Among 11 crystals that contain arsenic, the question is which has a density of 4.5 g/cm³, within 0.1 g/cm³. To answer it, candidates are calculated in turn with PET-OMAD-S in UPET. For all candidates the mean atomic mass is known beforehand. The table below gives it.

| candidate | structure | mean atomic mass (u) |
|---|---|---|
| Li4Zn4As3P | P-43m | 45.4 |
| ZnCdAsCl | R3m | 72.0 |
| Al7InAs3P5 | Cm | 42.7 |
| AlSb3As3P | Pm | 81.0 |
| NbAsP | C2/m | 66.3 |
| Zr4As3N | Pm-3m | 75.5 |
| B4BiAsP2 | Pmm2 | 48.6 |
| Al2AsP | Pmmn | 40.0 |
| InPt2As | Pmn2_1 | 145.0 |
| BiAsO4 | I4_1/a | 58.0 |
| Al4AsN3 | Pm-3m | 28.1 |

For crystals that contain arsenic, previous results suggest a simple guide: where the mean atomic mass is higher, the density is mostly higher as well. The candidates are picked with this in mind.

The search starts with Zr4As3N, which gives 7.0 g/cm³. Because this is too high, we try B4BiAsP2, which has a lower mean atomic mass (48.6 u), and obtain 5.8 g/cm³. That is too high, so the next candidate has a lower mean atomic mass: Al2AsP, with 40.0 u. It gives 3.9 g/cm³. A straight line through the last two results puts the target at a mean atomic mass of about 42.7 u. Of the candidates left, Al7InAs3P5 comes nearest (42.7 u), and it gives 3.2 g/cm³. The rule of thumb fails for Al7InAs3P5, whose result lies further from the target. Something besides the mean atomic mass plays a part, and the search continues. Since the result lies below the target, we turn to a crystal with a higher mean atomic mass. This is Li4Zn4As3P, at 45.4 u, and it gives 4.6 g/cm³. This crystal meets the target of 4.5 g/cm³, and the search stops after five runs.